The mean nearest-neighbour distance of crystals that contain arsenic: a screening study

Among 10 crystals that contain arsenic, a crystal with a mean nearest-neighbour distance of 2.2720 Å, within 0.0300 Å, is sought. Each candidate is calculated in turn with PBE using VASP. Each candidate is listed below with its mean atomic mass, which is already known.

```json
[
  {"candidate": "Fe3Ni3AsP2", "structure": "Pm", "mean atomic mass (u)": 53},
  {"candidate": "Al2Ga2InSb2As3", "structure": "Cm", "mean atomic mass (u)": 78},
  {"candidate": "PdReAs", "structure": "P31m", "mean atomic mass (u)": 123},
  {"candidate": "Ta6AsCN4", "structure": "Pm", "mean atomic mass (u)": 102},
  {"candidate": "Ta2As3P", "structure": "C2/m", "mean atomic mass (u)": 103},
  {"candidate": "B5As3N2", "structure": "Imm2", "mean atomic mass (u)": 31},
  {"candidate": "In4SbAsP2", "structure": "P-4m2", "mean atomic mass (u)": 90},
  {"candidate": "Al2BiAsO6", "structure": "Pm", "mean atomic mass (u)": 43},
  {"candidate": "Fe4As", "structure": "P-43m", "mean atomic mass (u)": 60},
  {"candidate": "SrAgAsS3", "structure": "Cc", "mean atomic mass (u)": 61}
]
```

The choice of candidates follows a trend seen in earlier results for crystals that contain arsenic, where a higher mean atomic mass mostly goes with a larger mean nearest-neighbour distance.

The calculation for Al2Ga2InSb2As3, chosen first, gives a mean nearest-neighbour distance of 2.5434 Å. The value lies above the target, so Al2BiAsO6, whose mean atomic mass is lower at 43 u, is calculated next. It gives 1.8789 Å. The linear estimate from the last two results is a mean atomic mass of about 64 u. SrAgAsS3, with 61 u, is the nearest remaining candidate. Its result is 2.4430 Å. A straight line through the last two results puts the target at a mean atomic mass of about 56 u. Of the remaining candidates, Fe3Ni3AsP2 comes nearest (53 u) and gives 2.2715 Å. This lies inside the tolerance, which identifies this crystal as the one sought.